Exercise: tuning the band gap of WMoS4 (single layer) through the biaxial strain in its plane

Exercise: find the biaxial strain in its plane for which the band gap of WMoS4 (single layer) equals 1.736 eV to within 0.030 eV. We use LDA, as implemented in VASP. Runs are possible only at the settings 0, +0.75, +1.5 and +2.25 %.

A first calculation at +1.5 % yields 1.638 eV. We are below the target. To find the direction, we make a second run at +0.75 %. It yields 1.790 eV. The results for +0.75 % and +1.5 % lie on either side of 1.736 eV. These two settings are neighbours. Neither is within the tolerance. We therefore keep +0.75 %, whose result is 1.790 eV. The target would be reached at about +1.02 % on a straight line between them.